The mean nearest-neighbour distance of LaMnO3 (Pnma) is to be brought to 2.065 Å, within 0.001 Å, by a suitable choice of biaxial strain in the (001) plane. The calculations use r2SCAN in VASP. For this question the available settings are -1.6, -0.8, 0, +0.8 and +1.6 %. No other values can be computed.

A first run is made at 0 %. It gives 2.077 Å. It is known that stretching a crystal usually moves its atoms apart. As the value obtained so far is too high, the search moves to -1.6 %, and the result there is 2.066 Å. This is within the tolerance of the target, so the search ends after two runs.